Our question is simple to state: what pressure brings the volume per atom of ZrHf2TiO8 (Pmm2) to 10.28 Å³, to within 0.01 Å³? Calculations with LDA in VASP 6.6.1 will tell us. Runs are available at 0, 1.5, 3 and 4.5 GPa and at no other settings.

We start at 0 GPa and get 10.35 Å³. It helps to recall that pressure lowers the volume per atom. With the value too high, this points us toward 3 GPa, which gives 10.20 Å³. The straight line through our last two points crosses the target near 1.4 GPa. Running at 1.5 GPa, the closest setting, gives 10.28 Å³. That result is close enough to 10.28 Å³, and we can stop.